## Selecting one of the crystals that contain magnesium by its Young's modulus

This memo covers a search through 11 crystals that contain magnesium for a Young's modulus of 189 GPa, with a tolerance of 6 GPa. I run MACE-MPA-0 calculations in MACE 0.3.16 on one candidate at a time. From earlier calculations I already have the mean nearest-neighbour distance of every candidate. They are listed here.

\begin{tabular}{lr}
\hline
candidate & mean nearest-neighbour distance (Å) \\
\hline
Y2Mg3Sb4 (P-43m) & 2.96 \\
CaNdMg4 (F-43m) & 3.26 \\
Lu2MgHfO6 (R3) & 2.09 \\
MgGa6Fe6 (P6/mmm) & 2.54 \\
LaMg2SbO6 (R-3) & 2.07 \\
MgZn2CdSe4 (P3m1) & 2.54 \\
MgZn4CdTe6 (C2) & 2.71 \\
MgAl7 (P-6m2) & 2.85 \\
MgGe2O5 (P-1) & 1.84 \\
Mg3ZnSe4 (C2/m) & 2.72 \\
Mg3Zn2Se5 (C2/m) & 2.70 \\
\hline
\end{tabular}

Earlier results for crystals that contain magnesium show that those with a larger mean nearest-neighbour distance mostly have a lower Young's modulus. This relation guides the choice among the candidates.

For Y2Mg3Sb4, the first candidate, I get 15 GPa. Below the target, so next comes MgGe2O5, whose mean nearest-neighbour distance is smaller at 1.84 Å. It gives 199 GPa. Linear estimate from the last two results: a mean nearest-neighbour distance of about 1.90 Å. Nearest remaining candidate: LaMg2SbO6, with 2.07 Å. Result: 188 GPa. That matches the target of 189 GPa, and the search ends after three runs.